# Pressure and the mean nearest-neighbour distance of ZrHfPb2O6 (R3m)

We search for the pressure that brings the mean nearest-neighbour distance of ZrHfPb2O6 (R3m) to 2.117 Å within 0.001 Å, using SevenNet-0 in SevenNet. The setup permits calculations at 0, 1.5, 3 and 6 GPa and at no other settings.

We start at 0 GPa and obtain 2.131 Å. The current result is too high, and pressure usually brings the atoms closer together. The search therefore tries 1.5 GPa next and obtains 2.128 Å. From the last two runs, a linear estimate gives about 7.0 GPa. The closest setting is 6 GPa, and it gives 2.117 Å. That meets the target of 2.117 Å within the tolerance, and the search stops.